The question here was which of the 8 point defects in crystals that contain indium reaches a defect formation energy of 1.452 eV to within 0.090 eV. I used SevenNet-l3i5 in SevenNet 0.13.0 and calculated the candidates one after the other. The table below lists the outward shift of the neighbours of each candidate, taken from earlier calculations.

```
candidate    crystal structure                                             defect  mean outward shift of neighbours (Å)
Ga2InN3                   P3m1         In vacancy (site 2 of 2), cell of 35 atoms                                   0.1
Al3In3Sb4P2               P3m1         P vacancy (next to 4 Al), cell of 35 atoms                                   0.0
BaInAuAs2                 P3m1                       Ba vacancy, cell of 29 atoms                                   0.0
GaIn3N4                   P3m1          N vacancy (site 2 of 4), cell of 31 atoms                                  −0.1
GdInN2                    R-3m                       In vacancy, cell of 27 atoms                                   0.2
Sr11Al4In3               Fm-3m  In-on-Sr antisite (6-fold site), cell of 36 atoms                                  −0.1
AlIn3P4                  P-4m2   P-on-In antisite (site 1 of 2), cell of 32 atoms                                  −0.3
GaIn2Sb3                  P3m1         In vacancy (site 2 of 2), cell of 23 atoms                                  −0.3
```

Earlier results for point defects in crystals that contain indium show that those with a larger outward shift of the neighbours mostly have a higher defect formation energy. I used this to guide my choice. I began the search with the N vacancy in GaIn3N4 and obtained 1.756 eV. Because the result was too high, I looked for a smaller outward shift of the neighbours and chose the P-on-In antisite in AlIn3P4 at −0.3 Å. I got 1.408 eV. This crystal matches the target of 1.452 eV within the tolerance, which ended my search.